A search for a target mean nearest-neighbour distance of Si3N4 (P31c) by adjusting the biaxial strain in the (0001) plane

For Si3N4 (P31c), the biaxial strain in the (0001) plane is varied until the mean nearest-neighbour distance reaches 1.7438 Å within 0.0010 Å, with each run calculated by LDA in SIESTA 5.4.2. At settings other than 0, +1, +2 and +3 %, no runs could be done.

We start at +2 %, which gives 1.7369 Å. Up to this point the value was too low. It is known that stretching a crystal usually moves its atoms apart, so the search moved to +3 % and obtained 1.7440 Å. The result lies close enough to 1.7438 Å to count as a match, and the search stopped here. If the runs are interpolated, the setting for exactly 1.7438 Å is about +2.97 %.